# The substitution energy of point defects in crystals that contain nitrogen: a search for a target value

Here we search among crystals. There are 14 point defects in crystals that contain nitrogen to choose from. We want a substitution energy of −1.363 eV (within 0.200 eV). Each calculation uses the unnamed code with PBE and covers one candidate. Before we start, here is the change in volume per atom of each candidate, taken from earlier calculations.

| candidate | crystal structure | defect | change in volume (%) |
|---|---|---|---|
| ZrHfCN | R3m | Na-doped, cell of 28 atoms | 0.6 |
| Al5GaN6 | Cm | C-doped, cell of 36 atoms | 0.9 |
| VMoN2 | P6_3/mmc | W-doped, cell of 32 atoms | 1.2 |
| ZrHfN2 | P-1 | C-doped, cell of 32 atoms | 0.5 |
| YGa2N3 | P3m1 | Al-doped, cell of 24 atoms | −0.8 |
| Nb5C2N3 | Cm | Ta-doped, cell of 30 atoms | 0.0 |
| ScAlGa2N4 | P-42m | Co-doped, cell of 32 atoms | 0.2 |
| TaWMoN3 | R3 | Pb-doped, +0.75% biaxial strain in the (0001) plane, cell of 24 atoms | 3.2 |
| Hf5C3N2 | R-3m | O-doped, cell of 30 atoms | −0.3 |
| ZrSi2Ge2SnN8 | Pm | Sb-doped, cell of 42 atoms | 1.8 |
| Sc6In2CN | Fm-3m | Pb-doped, cell of 40 atoms | 0.1 |
| AlGa2PN2 | P3m1 | C-doped, cell of 36 atoms | −0.6 |
| Ta3CN2 | Amm2 | Bi-doped, cell of 36 atoms | 3.2 |
| YSc3AlN5 | R3m | C-doped, cell of 30 atoms | 0.7 |

We can use a trend seen in point defects in crystals that contain nitrogen. Those with a larger change in volume per atom mostly have a higher substitution energy.

First up: Bi-doped Ta3CN2. We get a substitution energy of 7.960 eV. Too high, so the next pick has a smaller change in volume per atom. That is C-doped AlGa2PN2, at −0.6 %, and it comes out at 0.809 eV. Since the value exceeds the target, the next candidate should have a smaller change in volume per atom. This is Al-doped YGa2N3, at −0.8 %, which yields −1.622 eV. After three runs, the search stops here. The results so far and the search rule point to a change in volume per atom between −0.8 % and −0.6 %. None of the untried candidates has a value in that range. The closest result was that of Al-doped YGa2N3, at −1.622 eV.